Search among crystals of four elements for a given minimum direct gap

The task is to find which of 10 crystals of four elements has a minimum direct gap of 0.805 eV, within 0.100 eV. The minimum direct gap is calculated for one candidate at a time with PBE in the unnamed plane-wave code.

The volume per atom of each candidate is known from earlier calculations and is listed below.

| candidate | structure | volume per atom (Å³) |
|---|---|---|
| BaSrZr2O6 | Pm | 14.8 |
| ZnSn2Te2Se | P3m1 | 30.7 |
| Au2BiSbSe4 | Cc | 32.1 |
| ScAl3Ga2N6 | P3m1 | 11.7 |
| Sr2ZrSnO6 | P4/mbm | 13.9 |
| Zn5HgSe2S4 | Cm | 22.3 |
| YScAl2O6 | P-3m1 | 11.3 |
| HfPtSe2S2 | Imm2 | 23.1 |
| ScAl2In3N6 | P31m | 13.9 |
| MgHfSi2O7 | C2 | 11.8 |

Earlier results for crystals of four elements show that those with a larger volume per atom mostly have a smaller minimum direct gap. This trend guides the choice of candidates here.

Starting with ScAl2In3N6, the result was 1.252 eV. The value lies above the target. The next calculation was for Zn5HgSe2S4, which has a larger volume per atom (22.3 Å³), and the result was 0.810 eV. This identifies the crystal in question, and no further candidates were examined.